# A search among crystals of space group Pm for a given mean nearest-neighbour distance

This section reports on a search among 11 crystals of space group Pm for one with a mean nearest-neighbour distance of 2.574 Å, with a tolerance of 0.040 Å. Each candidate is calculated in turn with PBE in VASP. The known values of mean atomic mass for the candidates are collected in the table below.

```
candidate,mean atomic mass (u)
CoPtIr2Si4,93.8
Mg3In3Ge2,70.3
MnCoNi2B4,34.3
Ga4In2Sb5P,95.7
MgGeO2,32.2
Zr2Ni2Si3Ge,57.1
ZrHfIrP,123.2
Al3In2B3N8,28.4
MgZn7O8,38.1
Al5GaSb4AsP,66.5
Sc2BiSbTe4Se2,108.9
```

Among crystals of space group Pm, earlier results indicate that a higher mean atomic mass mostly goes with a larger mean nearest-neighbour distance. The selection of candidates is guided accordingly.

The search started from Ga4In2Sb5P, for which the calculated mean nearest-neighbour distance is 2.616 Å.

The last result is too high, so a crystal with a lower mean atomic mass was taken next: Mg3In3Ge2, with a mean atomic mass of 70.3 u. It gave 2.883 Å.

For Mg3In3Ge2, the rule of thumb did not hold: the result moved away from the target. Evidently more than the mean atomic mass is involved, and the search proceeds. As the value is too high, the search moved to a lower mean atomic mass, taking MgZn7O8 (38.1 u). The outcome was 1.998 Å.

The last two results, taken on a straight line, point to a mean atomic mass of approximately 59.1 u. This is best matched among the remaining crystals by Zr2Ni2Si3Ge, with 57.1 u. The result was 2.468 Å.

Joining the last two results by a straight line gives a mean atomic mass of about 61.4 u for the target. Among those left, Al5GaSb4AsP (66.5 u) is nearest, and its result was 2.546 Å.

This crystal is therefore the one sought, and the search is concluded after five runs.